## Setting the maximum zone-centre phonon frequency without LO shift of AuPd3 (Cu3Au type) by varying the biaxial strain in the (110) plane

To find out at which biaxial strain in the (110) plane the maximum zone-centre phonon frequency without LO shift of AuPd3 (Cu3Au type) equals 196.01 cm⁻¹ to within 0.40 cm⁻¹, a series of r2SCAN calculations was run in VASP. Only the settings -2, -1, 0, +1 and +2 % were available for the runs.

The search begins at 0 %, where the result is 198.62 cm⁻¹. Because the value is too high and the direction is not yet known, the next run was made at +2 %, and it gives 194.94 cm⁻¹. From a linear estimate based on the last two runs, the target should be reached at about +1.4 %. Running at the nearest available setting, +1 %, gives 195.93 cm⁻¹. Since this result lies within the tolerance, the search was complete after three runs.